# The density of crystals of space group Cmmm: selection of a crystal with the wanted value

The search covers 11 crystals of space group Cmmm, with a target density of 4.988 g/cm³ and a tolerance of 0.100 g/cm³. Calculations are made with PBE in VASP, one candidate at a time. The mean atomic mass, already known for each candidate, is listed below.

```
candidate	mean atomic mass (u)
W3MoSi8	73
HfV3S4O4	44
NbW2O8	54
Ge3SnO8	39
MgSc2V2Cd	55
TiV2MoO8	31
ZrHfCo4Si4	62
MgCuF4	27
BaTaInSi2	98
Zr3HfC4	63
YSc6InN8	37
```

Among crystals of space group Cmmm, a higher mean atomic mass has mostly been found together with a higher density in earlier calculations, and the search is guided accordingly.

The first candidate is W3MoSi8, with a density of 8.838 g/cm³.

Too high. A lower mean atomic mass is chosen next, that of MgCuF4 (27 u), which yields 3.921 g/cm³.

The linear estimate based on the last two results is a mean atomic mass of 37 u. YSc6InN8, with 37 u, is the closest candidate left, and 5.003 g/cm³ is obtained.

This crystal is therefore the one that was sought, and the search ends.